Among 10 crystals that contain copper, the aim was to find one whose formation energy is -1.01 eV/atom, give or take 0.07 eV/atom. Each candidate was calculated in turn with PBE, using CP2K. Here are the mean nearest-neighbour distances of the candidates, as known from previous calculations:

| candidate | structure | mean nearest-neighbour distance (Å) |
|---|---|---|
| Ca2CuBiO4 | P4/mmm | 2.27 |
| TiCoCuPt | Pmmm | 2.59 |
| AlGaCu2O4 | P-3m1 | 1.91 |
| MgCu3 | Cmmm | 2.63 |
| Al3Ni2Cu | Cmmm | 2.51 |
| HfTiZn2Cu4Se8 | C2 | 2.46 |
| Cu3Pt7 | C2 | 2.71 |
| GaCuSi2O6 | C2/c | 1.68 |
| AlCuGeAs2 | Pmmm | 2.59 |
| AlCuS2 | I-42d | 2.29 |

Within crystals that contain copper, earlier results point to a higher formation energy for those with a larger mean nearest-neighbour distance in most cases, so I used that as a guide.

For TiCoCuPt, the first candidate, the formation energy came out as -0.46 eV/atom.

That is too high, so the next candidate had a smaller mean nearest-neighbour distance: AlCuS2, at 2.29 Å. It gave -0.87 eV/atom.

A straight line through the last two results puts the target at a mean nearest-neighbour distance of about 2.19 Å. Of those left, Ca2CuBiO4 comes nearest with 2.27 Å, and it gave -1.53 eV/atom.

No luck, I'm sorry to say. The search is done, and whilst the results and the guiding rule suggest a mean nearest-neighbour distance somewhere from 2.27 Å to 2.29 Å, there isn't an untried candidate within those bounds. Of everything tested, AlCuS2 came nearest, at -0.87 eV/atom.